**Finding a suitable band gap among crystals that contain carbon**

The aim is to find, among 15 crystals that contain carbon, a crystal with a band gap of 0.489 eV, allowing 0.060 eV. Calculations with PBE+D3(BJ) in VASP are done for one candidate after another. For every candidate, the mean atomic mass is known in advance and is given in the following table.

| candidate | structure | mean atomic mass (u) |
|---|---|---|
| GeC | R-3m | 42 |
| NbPC2 | P6_3mc | 37 |
| ZnSiCS | R3m | 34 |
| SiGe3C4 | P3m1 | 37 |
| SiC | P6_3/mmc | 20 |
| Be3CS | P3m1 | 14 |
| GeSiC2 | P-6m2 | 31 |
| SiPbCS | R3m | 70 |
| GeC3 | Pmm2 | 27 |
| SiC3 | P-6m2 | 16 |
| ZrSi2Te8C | P3m1 | 98 |
| LiHgB2C2 | P-3m1 | 42 |
| Si5Ge4C3 | P3m1 | 39 |
| In2W2PC | Amm2 | 107 |
| SiGe2CN4O2 | P1 | 27 |

Earlier results for crystals that contain carbon show that those with a higher mean atomic mass mostly have a smaller band gap. This trend guides the choice among the candidates. We begin with GeSiC2, for which the calculation gives 1.336 eV. Being above the target, this result leads us to GeC, which has a higher mean atomic mass of 42 u. The calculation returns 0.452 eV. The search thus ends with this crystal, which matches the target of 0.489 eV within the tolerance. In total it took two runs.